The question for MoSe2 (P6_3/mmc) is at which number of layers its electron affinity reaches 4.283 eV, within 0.010 eV. We answer it with rev-vdW-DF2 calculations in VASP 6.6.1. The calculations can only be run at the following settings: 1, 2, 3 and 4 layers.

Our first run is at 2 layers. It gives 4.197 eV. This value lies below the target. One run alone does not tell us in which direction to go, so we try 1 layer next and obtain 4.029 eV. The value moved away from the target, so the next setting is 3 layers, on the opposite side. The result is 4.278 eV. This result is close enough to the target of 4.283 eV, and the search stops after three runs.

All of the runs discussed so far are collected in the following table in the order they were carried out.

| layers | electron affinity (eV) |
|---|---|
| 2 | 4.197 |
| 1 | 4.029 |
| 3 | 4.278 |